**Finding the biaxial strain in the (001) plane that gives ZnS (zinc blende) a chosen minimum direct gap**

Let me now determine at which biaxial strain in the (001) plane the minimum direct gap of ZnS (zinc blende) equals 1.728 eV to within 0.010 eV. I calculate it with optB88-vdW, running VASP 6.6.1. Keep in mind that the only settings I am able to compute are -3, -1.5, 0, +1.5 and +3 %.

I begin at 0 %, which gives 1.967 eV. The value is too high. With only one run I cannot yet tell in which direction to move, so I make a second run at +1.5 %, which gives 1.841 eV.

If the value changed linearly, the target would be reached at about +2.8 %. The closest available setting is +3 %. It gives 1.725 eV. That is within the tolerance, so I stop here.